Aim: among 13 crystals of three elements, find one with a density of 5.6 g/cm³, within 0.3 g/cm³. Candidates are calculated one by one with PBEsol in GPAW. Below are the candidates and their already known mean atomic mass.

| candidate | mean atomic mass (u) |
|---|---|
| GaInAs2 (Aem2) | 83.60 |
| Al2RhRu (Heusler) | 64.49 |
| ZrTa2C3 (I4/mmm) | 81.53 |
| MgAuSb (half-Heusler) | 114.35 |
| TiSn3O8 (R-3) | 44.33 |
| Ta2CuW (P4/mmm) | 152.32 |
| BaInH3 (cubic perovskite) | 51.03 |
| InNiAu (P6_3/mmc) | 123.49 |
| MgCd2S3 (P6_3mc) | 57.55 |
| CeHfO4 (P4/mmm) | 63.77 |
| Ta3Si2Ge4 (C2) | 98.84 |
| Zr3C2N (P6_322) | 51.95 |
| NiRuSi2 (P2_1) | 53.98 |

Among crystals of three elements, a higher mean atomic mass has mostly gone with a higher density in earlier results. The search uses this as a guide, within crystals of three elements.

First candidate: Ta2CuW. It gives 16.1 g/cm³. Too high. The next candidate should have a lower mean atomic mass, so BaInH3 (51.03 u) is tried. It gives 5.5 g/cm³. This is the crystal in question, and the search ends.